We want to know at which share of Mn replaced by V the lattice parameter a of Mn2AlB2 (Cmmm) comes to 2.89 Å, give or take 0.01 Å. The calculations were done with MACE-MPA-0 in MACE. Keep in mind that we can run it at 0, 25, 50, 75 and 100 %, and at no other setting.

At 75 %, the first calculation gave 2.98 Å. That is too high, and from one run alone it isn't clear which way to go, so the second run was at 50 %. It gave 2.95 Å. That step went the right way but not far enough, so the next run was at 25 %, further on. It gave 2.92 Å. Drawing a straight line through the last two results puts the target at roughly 0 %. The closest setting I could use was 0 %, and it gave 2.90 Å. This result is close enough to 2.89 Å, so no further runs are needed. The search took four runs in total.